## Which biaxial strain in the (0001) plane puts the strain normal to the plane of Si3Sn2Pb3 (R3m) where I want it

I am searching for the biaxial strain in the (0001) plane that brings the strain normal to the plane of Si3Sn2Pb3 (R3m) to 0.798 %, within 0.100 %. Each run is a PBE calculation in VASP. Runs are possible at -2, -1, +1 and +2 % and at no other setting.

The first run, at −1 %, gives 0.525 %.

Result is too low. From physics, a crystal that is stretched in a plane usually gets thinner across it. Next I ran −2 %, and it gave 1.095 %. End of search, no setting found. The results for the neighbouring settings −2 % and −1 % bracket 0.798 %, yet both miss the tolerance. Best is −1 %, giving 0.525 %. By linear interpolation the target would sit near −1.5 %.